An ionisation energy of 5.60 eV, within 0.04 eV, was sought among 12 films that contain arsenic by calculating one candidate at a time with WC in SIESTA. The geometries were taken from an earlier relaxation with r2SCAN. The band gap of each candidate, as known from earlier calculations, is listed in the following table.

```
candidate	crystal structure	film	band gap (eV)
CuPbAsO4(010)	P-1	11.4 Å	2.1
Ga2In3As5(11-20)	R3m	4.2 Å	1.7
AlGa2As3(11-20)	P3m1	6.0 Å	0.3
ZnSnAsP(010)	Cc	4.1 Å	1.1
In5As4P(11-20)	R3m	4.3 Å	1.7
In3SbAsP(010)	Cm	8.9 Å	1.1
Ga5As3P2(100)	Imm2	5.9 Å	0.3
AlGaInAs3(010)	Imm2	4.1 Å	1.5
GaIn4As5(100)	I-4	9.5 Å	0.8
Al3AsPN(11-20)	P3m1	3.7 Å	1.7
SrCuAs(11-20)	P6_3/mmc	4.2 Å	1.2
AlIn2SbAs2(100)	Imm2	4.3 Å	1.4
```

For films that contain arsenic, earlier results indicate that the ionisation energy is mostly higher where the band gap is larger. This was taken into account when the candidates were chosen.

1. The search was begun with AlIn2SbAs2(100), for which 5.07 eV was obtained.
2. Too low a result led to the choice of a crystal with a larger band gap, namely Ga2In3As5(11-20) (1.7 eV), which yielded 5.19 eV.
3. A crystal with a larger band gap was needed after this low value, and CuPbAsO4(010), at 2.1 eV, was calculated, giving 5.62 eV.

The result matches the target of 5.60 eV, and the search among the crystals was ended.